# The c-axis lattice thermal conductivity at 300 K of crystals that contain hafnium: a search for a target value

The task is to find, among 9 crystals that contain hafnium, one whose c-axis lattice thermal conductivity at 300 K equals 3.9 W/(m K) within 0.5 W/(m K). Calculations with PET-MAD-S 1.6 in UPET 0.3.1 are done one candidate at a time.

The mean atomic mass requires no new calculation. The table shows it for every candidate.

| candidate | structure | mean atomic mass (u) |
|---|---|---|
| HfTiGe2O8 | I-4 | 41.6 |
| Hf2N2O | I4/mmm | 80.2 |
| Li2HfN2 | P-3m1 | 44.1 |
| HfGe2SnO8 | I-4 | 47.5 |
| HfGe2N4 | R3m | 54.3 |
| HfGe5N8 | R-3m | 46.7 |
| ZrHfGe2O8 | I-4 | 45.2 |
| HfSiC2 | P3m1 | 57.6 |
| Ba3HfSn2O9 | P-3m1 | 64.8 |

Earlier results suggest a rule that holds for crystals that contain hafnium. Where the mean atomic mass is higher, the c-axis lattice thermal conductivity at 300 K is mostly higher as well. We follow this rule in choosing candidates.

A first calculation, for HfGe5N8, gives a c-axis lattice thermal conductivity at 300 K of 16.6 W/(m K). The result lies above the target. We therefore turn to a crystal with a lower mean atomic mass: HfTiGe2O8, at 41.6 u. Its value is 3.5 W/(m K). With this result the target is met. The search ends here.